The task is to pick out, from 13 films with (110) faces that contain arsenic, a crystal whose ionisation energy is 5.47 eV within 0.04 eV. Candidates are run one after another with HSE06@PBE in GPAW 26.7.0. The crystal structures used here come from relaxations done with PBE. Table of band gaps for the candidates, taken from earlier calculations:

```
candidate        crystal structure                     film  band gap (eV)
In3SbAs2(110)                    –  13 Å, Sb at the surface          0.690
AlAs(110)                        –  12 Å, As at the surface          1.684
InAs(110)                        –  13 Å, As at the surface          0.901
B3AsP2(110)                      –  10 Å, As at the surface          1.287
Na2LiGaAs2(110)               Cmce                   13.9 Å          1.307
CdSiAs2(110)                 I-42d                    8.5 Å          1.451
GaAs(110)              zinc blende                    8.1 Å          1.671
BAs(110)               zinc blende                   15.3 Å          1.077
In5Sb2As3(110)                   –  11 Å, Sb at the surface          0.836
Ga3Sb2As(110)                    –  13 Å, As at the surface          0.806
Ga2AsP(110)                 Pmc2_1                    3.4 Å          2.716
Mg2As2O7(110)                 C2/m                    5.2 Å          5.011
In3AsP2(110)                     –  13 Å, As at the surface          1.452
```

For films with (110) faces that contain arsenic, a larger band gap has mostly gone with a higher ionisation energy in earlier results. This guides the choice here. The first crystal calculated is AlAs(110), giving 5.74 eV. Result above target. Next candidate CdSiAs2(110), whose band gap of 1.451 eV is smaller. It gives 5.48 eV. This crystal meets the target of 5.47 eV. Search ended after two runs.